The task is to find a crystal with a volume per atom of 25.0 Å³, within 0.4 Å³. There are 14 crystals that contain molybdenum to choose from. We calculate them one by one with r2SCAN+D3(BJ) in the unnamed code. Each candidate's mean atomic mass is known in advance. It is listed below.

| candidate | structure | mean atomic mass (u) |
|---|---|---|
| CuRuMo2 | Cmmm | 89.1 |
| VMo3Te8 | Pm | 113.3 |
| ReW2MoS8 | P3m1 | 75.5 |
| Mo2Se3S | P-3m1 | 76.8 |
| WMo3Se8 | Imm2 | 92.0 |
| WMoSe2S2 | P3m1 | 83.6 |
| MoTeSe | P-6m2 | 100.8 |
| WMoSe4 | P-6m2 | 99.3 |
| NbMo3S8 | Imm2 | 53.1 |
| MoN | WC type | 55.0 |
| Mo2Te3Se | P3m1 | 108.9 |
| Sr2CaMoO6 | I4/m | 40.7 |
| WMo3S8 | Pmm2 | 60.7 |
| WMoSeS3 | Pm | 75.8 |

Earlier results hold a useful hint for crystals that contain molybdenum. Those with a higher mean atomic mass tend to have a larger volume per atom. So the mean atomic mass guides the search.

1. We start with MoN. The result is 10.0 Å³.
2. This is too low. So we pick a crystal with a higher mean atomic mass: VMo3Te8, with 113.3 u. It gives 24.9 Å³.

This crystal meets the target of 25.0 Å³. The search ends after two runs.